One at a time, 12 crystals of space group P31m are calculated with PBE in VASP until one has a volume per atom of 20.1 Å³, within 0.6 Å³.

The candidates and their known mean atomic mass are as follows:

\begin{tabular}{lr}
\hline
candidate & mean atomic mass (u) \\
\hline
Al5InSb6 & 82 \\
Al6As3P2N & 39 \\
Si5GeC6 & 24 \\
Al2GaB3P3N3 & 24 \\
Al3Ga3Sb3AsP2 & 66 \\
Li4CS6O & 21 \\
Na2SeO & 35 \\
Sc3GaIn2N6 & 43 \\
ZrAlN & 44 \\
GePb6C5 & 115 \\
ZnBe5O6 & 17 \\
Rb3As5O9 & 46 \\
\hline
\end{tabular}

Earlier results for crystals of space group P31m show that those with a higher mean atomic mass mostly have a larger volume per atom. This guides the choice.

The first candidate is Al5InSb6, with a volume per atom of 31.2 Å³.

The value is too high, so Na2SeO is tried next for its lower mean atomic mass of 35 u. It gives 20.2 Å³.

Being close enough to 20.1 Å³, this crystal ends the search.